The task: find, among 10 crystals that contain indium, a crystal whose bulk modulus equals 58 GPa to within 6 GPa. PET-OMat-S calculations in UPET handle one candidate at a time.

For each candidate, the table gives the mean nearest-neighbour distance known from earlier calculations.

\begin{tabular}{lrr}
\hline
candidate & structure & mean nearest-neighbour distance (Å) \\
\hline
YSc2InN4 & I-4m2 & 2.26 \\
AlGaIn10N12 & I-42m & 2.12 \\
NaInS2 & I-42d & 2.57 \\
In4As2PN & R3m & 2.47 \\
Sc3AlIn2N6 & Cm & 2.19 \\
Al3GaIn2P6 & P3m1 & 2.41 \\
Al3In9S14 & Pm & 2.52 \\
GaInBiP & Pmm2 & 2.58 \\
Ga4InN5 & R-3m & 2.17 \\
TiAlInCu & P4mm & 2.69 \\
\hline
\end{tabular}

For crystals that contain indium, earlier results link a larger mean nearest-neighbour distance mostly to a lower bulk modulus. We pick candidates with this in mind. First we compute Al3GaIn2P6 and find a bulk modulus of 72 GPa. We need a larger mean nearest-neighbour distance and take In4As2PN, with 2.47 Å. It returns 58 GPa. This meets the target 58 GPa, so this crystal is the one we look for. The search ends after two runs.